Which of 10 crystals of three elements has a density of 4.9 g/cm³, within 0.2 g/cm³, is examined here with PBEsol in the unnamed plane-wave code, the density being calculated for one candidate at a time. Each candidate's mean atomic mass, already known, is given in the table below.

| candidate | mean atomic mass (u) |
|---|---|
| BiTeBr (P3m1) | 139 |
| Ga3AlN4 (Pm) | 37 |
| LaWN3 (P4mm) | 73 |
| Y2Ti2O7 (Fd-3m) | 35 |
| Ga2PN (R3m) | 46 |
| YNbN3 (R3c) | 45 |
| AlIn2N3 (Cmc2_1) | 50 |
| BAsO4 (I-4) | 25 |
| CsSnI3 (P4/mbm) | 126 |
| Hf2PbC (P6_3/mmc) | 144 |

Earlier results for crystals of three elements show that those with a higher mean atomic mass mostly have a higher density. This trend was used to guide the choice of candidates.

A value of 13.6 g/cm³ is found for the first candidate, Hf2PbC.

To lower the result, a crystal with a lower mean atomic mass is selected: BAsO4 (25 u). Its calculation yields 3.6 g/cm³.

From a straight line through the last two points, the target is expected near a mean atomic mass of 40 u. Among those remaining, Ga3AlN4 (37 u) is nearest, and its calculation gives 5.4 g/cm³.

A linear estimate from the two most recent results suggests a mean atomic mass of roughly 34 u. The closest candidate left is Y2Ti2O7, at 35 u, which yields 5.0 g/cm³.

The target of 4.9 g/cm³ is reached within the tolerance, and the search was completed after four runs with this crystal.